Finding the pressure at which SnO (Cmce) reaches a wanted density

I search for the pressure at which the density of SnO (Cmce) comes to 7.272 g/cm³, accepting a deviation of 0.050 g/cm³. Each run is a rev-vdW-DF2 calculation in VASP 6.6.1. I can only carry out calculations at 0, 2, 4 and 6 GPa and at no other setting.

The first run, at 0 GPa, gives 6.221 g/cm³. With the value too low, I use the fact that pressure raises the density and pick 2 GPa next. This gives 6.662 g/cm³.

From the last two points, a straight line gives roughly 4.8 GPa. The closest setting I can use is 4 GPa, and it gives 6.977 g/cm³. The straight line through the last two runs crosses the target at about 5.9 GPa. I therefore calculate at 6 GPa, the nearest setting, which yields 7.238 g/cm³. With 7.238 g/cm³ at 6 GPa, the target of 7.272 g/cm³ is reached, after four runs in total.